Which of these 10 films with (100) faces that contain oxygen has a surface energy of 0.593 J/m², within 0.070 J/m²? I calculate the surface energy one candidate at a time, with PBE in CP2K.

Known mean nearest-neighbour distances of the candidates, from earlier calculations:

```
candidate,crystal structure,film,mean nearest-neighbour distance (Å)
RuO2(100),rutile,8.9 Å,1.94
SnO2(100),rutile,14.5 Å,2.09
LaTaO4(100),I-4m2,10.0 Å,2.01
SiGeO4(100),P-42_1m,4.4 Å,1.68
LaTi2TaO8(100),I-4m2,7.1 Å,1.87
ZrHfO4(100),Cmmm,3.4 Å,2.05
TiO2(100),rutile,9.3 Å,1.85
IrO2(100),rutile,9.1 Å,1.97
ZrHfTi2O8(100),Imm2,10.1 Å,1.92
La2BiO2(100),I4/mmm,8.2 Å,2.49
```

Earlier results for films with (100) faces that contain oxygen show that those with a larger mean nearest-neighbour distance mostly have a higher surface energy. I use this to choose candidates. The first calculation, for SnO2(100), gives 1.090 J/m². That is above the target. Next is ZrHfTi2O8(100), with a smaller mean nearest-neighbour distance of 1.92 Å. Result: 0.856 J/m². A straight line through the last two results puts the target at a mean nearest-neighbour distance of about 1.73 Å. Of those left, SiGeO4(100) comes nearest, at 1.68 Å. It gives 0.283 J/m². A linear estimate gives a mean nearest-neighbour distance of about 1.81 Å. Among the remaining candidates, TiO2(100) is closest with 1.85 Å. It gives 0.574 J/m². That is the crystal sought. I needed four runs to find it.